**Searching crystals of space group P4/nmm that contain oxygen for a target lattice parameter a**

Here the question is which of 12 crystals of space group P4/nmm that contain oxygen gives a lattice parameter a of 3.82 Å. A deviation of 0.02 Å is allowed. The lattice parameter a is calculated candidate by candidate, using r2SCAN+D3(BJ) in VASP.

No calculation is needed for the mean atomic mass. It is known for every candidate, as listed.

```
candidate  mean atomic mass (u)
BaO                          77
PbO                         112
LaCuSeO                      74
LiHO                          8
Bi2S2O                      100
ZnSn2O3                      58
CdSnO2                       66
Sr2FeClO3                    45
Ca2FeClO3                    31
LaIO                         94
Cd2FeClO3                    52
SrO                          52
```

Earlier results cover crystals of space group P4/nmm that contain oxygen. In them, the lattice parameter a is mostly larger where the mean atomic mass is higher. This helps decide which candidate to try.

Start with CdSnO2. The calculation gives 4.01 Å.

The result is above the target. A crystal with a lower mean atomic mass is needed. Sr2FeClO3 has a mean atomic mass of 45 u, and it gives 3.93 Å.

A linear estimate points to a mean atomic mass of roughly 16 u. Of the remaining crystals, LiHO is closest, with 8 u. The calculation gives 3.48 Å.

Use a straight line through the two latest results. It suggests a mean atomic mass of about 36 u. The nearest candidate left is Ca2FeClO3, at 31 u. It gives 3.82 Å.

This is the crystal we were looking for.